## Choosing among crystals of space group P6_3mc by transverse speed of sound

Among 11 crystals of space group P6_3mc, which one has a transverse speed of sound of 2.00 km/s, to within 0.05 km/s? Each candidate is calculated in turn with PET-OMat-S, using UPET. The following table gives the mean nearest-neighbour distance for each candidate, as found in earlier calculations.

| candidate | mean nearest-neighbour distance (Å) |
|---|---|
| ScAlAu | 2.720 |
| TaAlMoC | 2.302 |
| HgS | 2.597 |
| Ga2InP3 | 2.416 |
| Ga2InSb3 | 2.726 |
| Ga2InAs3 | 2.525 |
| CdS | 2.570 |
| TiAlWC | 2.279 |
| LiMgSb | 2.856 |
| Na6MnO4 | 2.218 |
| CaCuBi | 2.869 |

In earlier results for crystals of space group P6_3mc, crystals with a larger mean nearest-neighbour distance have usually had a lower transverse speed of sound. The search makes use of this trend.

The search begins with HgS, for which the result is 1.52 km/s.

To bring the value up, we pick a crystal with a smaller mean nearest-neighbour distance: Ga2InAs3, at 2.525 Å. This gives 2.48 km/s.

The last two results, joined by a straight line, point to a mean nearest-neighbour distance near 2.561 Å. We therefore try CdS (2.570 Å), the nearest remaining candidate, and obtain 1.98 km/s.

The target of 2.00 km/s is met within the tolerance, so this is the crystal we wanted.